**Screening crystals of space group I4/mmm that contain carbon for a target minimum direct gap**

The question addressed is which of 12 crystals of space group I4/mmm that contain carbon reaches a minimum direct gap of 2.822 eV, within 0.100 eV. The minimum direct gap is obtained candidate by candidate from r2SCAN calculations in GPAW. The following table gives the known mean atomic mass for every candidate.

| candidate | mean atomic mass (u) |
|---|---|
| Cd4CF4 | 59.7 |
| CaC2 | 21.4 |
| Cd4CBr4 | 86.8 |
| Ca4CBr4 | 54.7 |
| Ca4CI4 | 75.5 |
| C | 12.0 |
| Li2CN2 | 10.8 |
| Mg4CBr4 | 47.6 |
| SrC2 | 37.2 |
| Ca4CCl4 | 34.9 |
| Cd4CCl4 | 67.1 |
| BaC2 | 53.8 |

Since earlier results for crystals of space group I4/mmm that contain carbon show a smaller minimum direct gap mostly where the mean atomic mass is higher, the candidates are chosen with this in view. Li2CN2 is calculated first. Its minimum direct gap is 4.047 eV. Since the result is too high, the search moves to a higher mean atomic mass. The candidate Ca4CCl4, whose mean atomic mass is 34.9 u, gives 1.114 eV. A linear estimate from the last two results places the target near a mean atomic mass of 20.9 u. The nearest remaining candidate is CaC2, with 21.4 u, which yields 2.724 eV. It is thus the crystal that was sought, and the search ends here.